# Minimum direct gap of WMo2S6 (single layer) as a function of biaxial strain in its plane

The goal is the biaxial strain in its plane at which WMo2S6 (single layer) has a minimum direct gap of 1.41 eV, to within 0.03 eV. Runs use GFN1-xTB in tblite. Runs are restricted to 0, +1.2, +2.4 and +3.6 %, and no other settings can be requested.

At +1.2 %, the calculation gives 1.19 eV. That is too low, and one run does not show which way to go, so a second run is made at 0 %. It gives 1.41 eV. With this result inside the tolerance, the search is complete.